### Search over share of Ga replaced by Al for a chosen volume per atom of GaInP2 (P3m1)

PBEsol calculations in VASP are used to find the share of Ga replaced by Al at which GaInP2 (P3m1) has a volume per atom of 22.626 Å³, to within 0.007 Å³. Calculations can be done at 0, 25, 50, 75 and 100 % only.

Starting at 25 %, the result is 22.666 Å³. Above target. To find the direction, a second run at 0 %: 22.623 Å³. This is within the tolerance, so the search ends. An interpolation between runs gives about 1.7 % for exactly 22.626 Å³.